Calculations with GFN1-xTB in tblite 0.8.0 are used to identify the strain along [010] under uniaxial stress that brings the uniaxial stress of Al4SbAsP2 (Pmm2) to 0.9 GPa, within 0.2 GPa. For this purpose, computations are limited to the values -2, -1, +1 and +2 %.

The search begins at −2 %, where the result is −1.9 GPa.

The result so far is too low. The relation that more stretching needs more tensile stress determines the side on which the search continues, and the calculation at +1 % yields 0.9 GPa. This agrees with the target within the tolerance, so no further calculation is required.